# Tuning the band gap of MgZn2CdS4 (Cm) by thickness of a film with (010) faces

We search for the thickness of a film with (010) faces that brings the band gap of MgZn2CdS4 (Cm) to 2.52 eV within 0.02 eV, using PBEsol in VASP. Runs are available at 3.9, 5.9, 7.8 and 9.8 Å and at no other setting.

The search begins at 9.8 Å, which gives 2.41 eV. With the first run at an end setting already too low, the search continues in the one direction left open. It tries 7.8 Å and obtains 2.52 eV. This is within the tolerance, so the search ends.